Screening crystals that contain zinc for a chosen effective electron mass

Calculations with PBE in GPAW were run on 12 crystals that contain zinc, one at a time, to find one whose effective electron mass reached 0.22 mₑ within 0.01 mₑ. The calculations started from structures already relaxed with PBEsol. The table below records the minimum direct gap of the candidates, taken from earlier calculations.

\begin{tabular}{lr}
\hline
candidate & minimum direct gap (eV) \\
\hline
ZnAl2SnN4 (Pm) & 0.822 \\
Zn2Al3GaO8 (R-3m) & 3.623 \\
ZnAl2SiN4 (Pm) & 2.466 \\
ZnAlGaO4 (Imma) & 3.269 \\
Zn2AlGa2InO8 (Pm) & 1.555 \\
Zn2CdTeS2 (P3m1) & 0.359 \\
Mg2ZnHgS4 (Cm) & 1.589 \\
MgZnSe2 (P3m1) & 1.673 \\
ZrZnBr6 (R-3) & 2.114 \\
ZnAl2GeN4 (Pm) & 1.570 \\
MgZnAl4O8 (F-43m) & 4.523 \\
Zn5HgTe4Se2 (P3m1) & 0.421 \\
\hline
\end{tabular}

Earlier results for crystals that contain zinc showed that those with a larger minimum direct gap mostly had a larger effective electron mass. This guided the choice of candidates.

A first calculation on Zn2CdTeS2 gave an effective electron mass of 0.11 mₑ. Result too low. Moved to a larger minimum direct gap with Zn2AlGa2InO8 (1.555 eV): 0.23 mₑ. Its result lay within the tolerance, so this was the crystal looked for. The search ended after two runs.